To find a crystal with a minimum direct gap of 2.6 eV within 0.1 eV among 9 crystals that contain aluminium, candidates are calculated one after another with PBEsol in VASP.

The following table collects the volume per atom of each candidate from earlier calculations.

<table>
<tr><th>candidate</th><th>structure</th><th>volume per atom (Å³)</th></tr>
<tr><td>Cs2NaAlH6</td><td>Fm-3m</td><td>15.22</td></tr>
<tr><td>AlInO3</td><td>R32</td><td>10.59</td></tr>
<tr><td>Al3Ga2AsP4</td><td>Imm2</td><td>20.79</td></tr>
<tr><td>AlGaAsP</td><td>Pmm2</td><td>21.51</td></tr>
<tr><td>Al4GaBi3O12</td><td>R3</td><td>10.58</td></tr>
<tr><td>NbAlO4</td><td>P-42_1m</td><td>10.55</td></tr>
<tr><td>Al6SbAsP4</td><td>Pm</td><td>22.15</td></tr>
<tr><td>Cs2AlAgF6</td><td>Fm-3m</td><td>16.16</td></tr>
<tr><td>Al2GaInN4</td><td>P-6m2</td><td>11.58</td></tr>
</table>

Within crystals that contain aluminium, those with a larger volume per atom have mostly shown a smaller minimum direct gap in earlier results, and the selection follows this rule.

The search opens with AlGaAsP, at 1.3 eV.

The value is too low, which points to a smaller volume per atom. The next candidate, Cs2NaAlH6 at 15.22 Å³, gives 2.6 eV.

The search therefore ends here, with this crystal as the one sought.